This search looks for the biaxial strain in the (001) plane at which the volume per atom of ZrHf3CN3 (Pmm2) equals 11.675 Å³, to within 0.020 Å³. All runs are done with PET-MAD-S 1.6 in UPET. Only -3, -2, -1 and 0 % are possible as settings for the runs.

Starting at 0 %, the calculation gives 12.000 Å³. So far the result is too high. It is known that stretching a crystal usually gives it more volume. This points to -1 % as the next setting, which gives 11.836 Å³. A linear estimate from the last two runs points to about -2.0 %. The closest setting on offer is -2 %. It gives 11.680 Å³. That meets the target within the tolerance, so the search finishes with three runs.